Nitrogen-doped crystals: locating a crystal with a chosen substitution energy

Target: a substitution energy of 5.91 eV, within 0.30 eV. Candidates: 11 nitrogen-doped crystals. Method: PBE in the unnamed plane-wave code, one candidate per run. Known values of change in volume per atom from earlier calculations:

```
candidate   crystal structure                     defect  change in volume (%)
SrCa2Cu3O6               Cmmm  N-doped, cell of 24 atoms                 0.591
La2O3                   P-3m1  N-doped, cell of 30 atoms                 0.298
VSi3C4                   P3m1  N-doped, cell of 32 atoms                -0.717
Al2S3                      Cc  N-doped, cell of 30 atoms                -1.383
Ti3WC2                   Ima2  N-doped, cell of 24 atoms                -0.671
SnC                      P3m1  N-doped, cell of 24 atoms                 0.322
NbSiC2                   P3m1  N-doped, cell of 32 atoms                -0.654
TiNbInC                 P-6m2  N-doped, cell of 32 atoms                -0.422
NiSbO3                     R3  N-doped, cell of 40 atoms                -0.517
Si2GeSnC2                P3m1  N-doped, cell of 36 atoms                 0.206
MgZnO2                     Cm  N-doped, cell of 32 atoms                 0.666
```

Among nitrogen-doped crystals, those with a larger change in volume per atom mostly have a higher substitution energy, according to earlier results. The search uses this trend. The search begins with N-doped SnC, which gives 0.00 eV. Since the value is too low, we try N-doped MgZnO2. Its change in volume per atom of 0.666 % is larger. The result is 5.61 eV. This is the crystal sought. In total, two runs were made.